At which biaxial strain in the (10-10) plane does the density of AlB2 (P6/mmm) reach 3.089 g/cm³, within 0.006 g/cm³? Calculations with PBEsol in GPAW answer this. Runs are possible only at 0, +0.75, +1.5 and +2.25 %.

The search begins with a run at 0 %, which gives 3.174 g/cm³.
The current value is too high. The next setting follows from physics, because stretching a crystal usually lowers its density. We choose +1.5 %. It yields 3.092 g/cm³.
The result lies within the tolerance. No further runs are needed.